Finding the strain along [010] under uniaxial stress that gives Ti2SnPb3O9 (Pm) a target volume per atom

For Ti2SnPb3O9 (Pm), we search for the strain along [010] under uniaxial stress that gives a volume per atom of 14.739 Å³ within 0.004 Å³, using MACE-MPA-0 in MACE. A run is possible at -1.6, -0.8, 0, +0.8 and +1.6 %, and at no setting in between or beyond.

We start at 0 % and obtain 14.716 Å³.

So far the result is too low. Because stretching a crystal usually gives it more volume, the next run uses +0.8 % and obtains 14.738 Å³.

The target, 14.739 Å³, is reached within the tolerance, and the search stops.